The task was to find the biaxial strain in the (001) plane that brought the density of Li3AgH8N4 (I-4) to 2.215 g/cm³, within 0.009 g/cm³. Calculations were done with MACE-MPA-0+D3(BJ) in MACE. The search was limited to the settings for which runs were possible, namely -3, -1.5, 0, +1.5 and +3 %.

A first run at 0 % gave 2.305 g/cm³.
The result so far was too high. It is known that stretching a crystal usually lowers its density, so +1.5 % was chosen next and gave 2.260 g/cm³.
Following a straight line through the previous two runs to about +3.0 %, we ran at the nearest setting, +3 %, and obtained 2.215 g/cm³.
It was within the tolerance, so the search stopped there.